### Searching among crystals that contain beryllium for a target formation energy

Among 11 crystals that contain beryllium, a crystal is sought with a formation energy of -0.51 eV/atom, within a tolerance of 0.03 eV/atom. The formation energy of each candidate is calculated in turn with PBEsol, using VASP. Known values of the mean atomic mass for all candidates are collected in the table below.

| candidate | mean atomic mass (u) |
|---|---|
| BePd2 (I4/mmm) | 74.0 |
| BeHg2Te2Se (I-4m2) | 124.1 |
| TaVBe2Ga2 (P-6m2) | 64.9 |
| CaBe2N2 (P-3m1) | 17.2 |
| ZnBeS2 (Pmc2_1) | 34.6 |
| BeCd3Se2S2 (P3m1) | 71.0 |
| K2Be2BiAs (P-6m2) | 63.4 |
| BeSnSe2 (R-3m) | 71.4 |
| BeInN (Cmce) | 45.9 |
| BeCu2SiSeS3 (Cm) | 42.4 |
| Ta2Be (I4/mcm) | 123.6 |

For crystals that contain beryllium, earlier results suggest that a higher mean atomic mass usually accompanies a higher formation energy, and the candidates are chosen with this in mind. Ta2Be is calculated first and gives -0.15 eV/atom. The result lies above the target. A candidate with a lower mean atomic mass is therefore selected, namely BePd2, at 74.0 u, and its calculation yields -0.52 eV/atom. This crystal thus satisfies the criterion, and the search ends here.